At which pressure does the isotopically pure lattice thermal conductivity at 300 K of CdAs2O6 (P-31m) reach 10.82 W/(m K), within 0.20 W/(m K)? This section answers the question with PET-OMat-S calculations in UPET. Calculations are available only at 0, 1.5, 3 and 6 GPa.

The initial run is made at 0 GPa and gives 8.90 W/(m K). A value that is too low at the extreme setting of the range leaves only one direction open. The search continued with 1.5 GPa and obtained 9.83 W/(m K). A straight line through the last two runs reaches the target at about 3.1 GPa. The nearest available setting is 3 GPa, which gives 10.81 W/(m K). This meets the target 10.82 W/(m K) within the tolerance, and no further run is needed.